### The density of Mg5ZnO6 (C2/m) as a function of share of Mg replaced by Cd

We searched for the share of Mg replaced by Cd that brought the density of Mg5ZnO6 (C2/m) to 3.9 g/cm³, to within 0.2 g/cm³, using revPBE calculations in SIESTA. Only a fixed set of settings was available for the simulations: 0, 40, 60, 80 and 100 %.

The search began at 80 %, which gave 6.9 g/cm³. Too high, and with only one point the direction was unknown. A second run at 100 % gave 7.5 g/cm³. Since the last step had gone the wrong way, a run at 60 %, on the opposite side, followed. It gave 6.3 g/cm³. The change was in the right direction but too small, so 40 % was tried next and gave 5.6 g/cm³. That step went the right way but not far enough, so the next run was at 0 %, further on. It gave 3.9 g/cm³. This result fell within the tolerance, so no further runs were needed. In all, the search took five runs.